The question here is which of 15 crystals that contain hydrogen has a Debye temperature of 391.10 K, within 10.00 K. The Debye temperature is calculated one candidate at a time with PBEsol in the unnamed code. The following table lists the volume per atom of each candidate, taken from earlier calculations.

| candidate | structure | volume per atom (Å³) |
|---|---|---|
| Cs2LiGaH4F2 | C2/m | 15.841 |
| TlHO2 | Pa-3 | 10.543 |
| LaH2 | fluorite | 14.596 |
| Cs2PtH3F3 | Fmm2 | 18.839 |
| BaCaH4 | Pmn2_1 | 14.470 |
| CaPbH4 | Pmn2_1 | 12.371 |
| LuH2 | fluorite | 10.156 |
| ScH2 | fluorite | 8.795 |
| Zn2AsH | P4/mmm | 13.903 |
| Ba8Sb4H2O | I4/mmm | 32.851 |
| SrAl3Ge3Pb2H3 | R3 | 18.691 |
| SrCa2Ga3Ge3H3 | R3 | 17.501 |
| YH2 | fluorite | 11.400 |
| Cu2HIO | Pnma | 17.161 |
| Na2HIO | Pnma | 23.961 |

Among crystals that contain hydrogen, a larger volume per atom has mostly gone together with a lower Debye temperature in earlier results. The search uses this as a guide.

A first calculation, for CaPbH4, yields 255.44 K. To bring the value up, we go to a smaller volume per atom. The candidate LuH2, at 10.156 Å³, gives 395.99 K. It matches the target of 391.10 K within the tolerance, and the search stops after two runs.